This entry documents a search among 13 crystals that contain titanium for a longitudinal speed of sound of 5.1 km/s (tolerance 0.2 km/s), evaluating candidates individually with SevenNet-l3i5 in SevenNet 0.13.0. For reference, the volumes per atom of the candidates, taken from earlier calculations, are as follows.

| candidate | volume per atom (Å³) |
|---|---|
| TiTaNb2O8 (Pm) | 11.90 |
| Ti3MoN2 (Imm2) | 12.40 |
| Sr3HfTi2O9 (P-3m1) | 12.89 |
| Ti3NbCN3 (P4mm) | 10.14 |
| Ti6InSn (Pm-3) | 18.02 |
| Ti3C2N (I4/mmm) | 10.05 |
| Ti2TaWSi4 (Pmm2) | 15.23 |
| La2TiSnO6 (R-3) | 14.64 |
| SrTi2PbO6 (Fm-3m) | 12.38 |
| Ti2PBr (P-6m2) | 16.64 |
| TiNbPb2O6 (R3m) | 13.29 |
| LaTiAsO6 (P312) | 12.94 |
| ZrHfTi2Si8 (Pm) | 15.50 |

Earlier results for crystals that contain titanium show that those with a larger volume per atom mostly have a lower longitudinal speed of sound. This guides the choice of the next candidate. The first calculation, for Sr3HfTi2O9, yields 7.0 km/s. To bring the result down, a crystal with a larger volume per atom is chosen, namely Ti2TaWSi4 at 15.23 Å³, and it yields 5.5 km/s. A linear estimate from the last two results places the target near a volume per atom of 15.85 Å³. The closest remaining candidate is ZrHfTi2Si8, at 15.50 Å³, which yields 6.6 km/s. ZrHfTi2Si8 moved the result away from the target, showing that the volume per atom is not all that matters. To bring the result down, a crystal with a larger volume per atom is chosen, namely Ti6InSn at 18.02 Å³, and it yields 5.0 km/s. The result is close enough to 5.1 km/s, so this is the crystal that was looked for. The search took four runs.